To find a crystal with a band gap of 0.95 eV within 0.05 eV among 11 crystals that contain indium, candidates are calculated one after another with LDA in CP2K. The crystal structures had been relaxed beforehand with r2SCAN. Each candidate comes with a known mean atomic mass, listed here.

| candidate | structure | mean atomic mass (u) |
|---|---|---|
| Al2GaInN4 | P-6m2 | 36.8 |
| Sc2InN3 | Immm | 41.1 |
| In7As5P2 | R3m | 88.6 |
| AlIn5N6 | R3 | 57.1 |
| AlIn2Cu3O6 | C2/m | 45.3 |
| AlIn7N8 | Cm | 58.9 |
| GaIn3Te2Se2 | C2 | 103.4 |
| Al2Ga2InP5 | Imm2 | 46.3 |
| In5AsP3N | Imm2 | 75.6 |
| In4As3P | R3m | 89.4 |
| In2O3 | Ia-3 | 55.5 |

Among crystals that contain indium, a higher mean atomic mass mostly goes with a smaller band gap, according to earlier results. The search uses this trend to pick the next candidate.

For Al2GaInN4, the first candidate, the result is 1.32 eV. A value that is too high calls for a higher mean atomic mass, so In2O3, whose mean atomic mass is 55.5 u, is calculated next, giving 0.92 eV. This is the crystal that matches 0.95 eV, found after two runs.